# Search over biaxial strain in its plane for the minimum direct gap of GeSnBi4Te8 (single layer)

Goal: find the biaxial strain in its plane at which GeSnBi4Te8 (single layer) has a minimum direct gap of 1.07 eV, within 0.01 eV. We use r2SCAN calculations in VASP. The data set covers 0, +1.2, +2.4 and +3.6 % and no other settings.

First run: at 0 %, 1.13 eV.

At the end setting of the first run, the value was too high. So the search can only move one way. +1.2 % comes next, with a result of 1.07 eV. That is within the tolerance. In total the search took two runs.